Out of 13 crystals that contain gallium, we want the one with a band gap of 1.44 eV, within 0.20 eV. Calculations use HSE06 in VASP and treat one candidate at a time. The structures used here were not relaxed with the same method: they had been relaxed with PBEsol beforehand.

The mean atomic mass is already known for every candidate and is listed below.

```
candidate,mean atomic mass (u)
YScGaN3 (P3m1),41
GaB3Sb4 (P-43m),74
GaF3 (R-3c),32
Ga2Si2O7 (C2/m),28
AlGaSbN (Pmm2),58
Ga12W (Im-3),79
Y2AlGaN4 (Imma),41
ScGaSb2 (R-3m),90
Ga4InP5 (I-4m2),55
GaSiPbH (P3m1),77
GaAl3As4 (Cc),56
LiGaSe2 (P-3m1),59
Li4Al2Ga2Te5Se3 (P1),69
```

Previous results for crystals that contain gallium indicate that the band gap is mostly smaller when the mean atomic mass is higher. That helps us choose among the candidates.

1. The first candidate is Y2AlGaN4, and its band gap comes out as 1.84 eV.
2. The value exceeds the target, so Ga4InP5, with a higher mean atomic mass of 55 u, comes next and gives 2.19 eV.
3. Here the trend breaks down: Ga4InP5 ends up further from the target. We keep in mind that the mean atomic mass is only a rough guide and continue. Since the result is above the target, a crystal with a higher mean atomic mass is chosen next. This is LiGaSe2, whose mean atomic mass is 59 u, and its result is 1.44 eV.

The search ends here, since this is the crystal we wanted.